Among 12 crystals that contain silver I want to find one with a formation energy of −0.4515 eV/atom, within 0.0200 eV/atom. The formation energy is computed with PBEsol in GPAW for one candidate after another.

The table below lists the mean atomic mass of each candidate, which is already known.

| candidate | mean atomic mass (u) |
|---|---|
| Ta7Ag (Im-3m) | 171.8 |
| Cd2Cu3AgSn2Se8 (C2) | 87.0 |
| Ag2BiAsS4 (C2/m) | 78.5 |
| LiMgAgTe2 (C2/m) | 78.9 |
| Co2AgIr (Pmm2) | 104.5 |
| InCuAgAu (P3m1) | 120.8 |
| CdAgAuSiSe4 (I-4) | 95.2 |
| NaAgB2S4 (I422) | 35.1 |
| ZrAlCuAg (P4mm) | 72.4 |
| Al3Ga3Ag2 (P-4m2) | 63.2 |
| Ga2CuAgSe4 (I-4) | 78.3 |
| Cs2CoAgF6 (Fm-3m) | 54.7 |

Among crystals that contain silver, a higher mean atomic mass has mostly gone with a higher formation energy in earlier results, so I let that steer the search. To begin, I calculate Ag2BiAsS4 and obtain a formation energy of −0.1677 eV/atom. That is too high, so I turn to a crystal with a lower mean atomic mass: Al3Ga3Ag2, at 63.2 u. It gives 0.0293 eV/atom. With Al3Ga3Ag2 the value went the wrong way, contrary to the rule of thumb. Clearly the mean atomic mass does not decide everything, and the search continues. Since the value lies above the target, I choose a crystal with a lower mean atomic mass. This is NaAgB2S4 (35.1 u), which gives −0.4443 eV/atom. This is near enough to −0.4515 eV/atom, and I take this crystal as the one sought.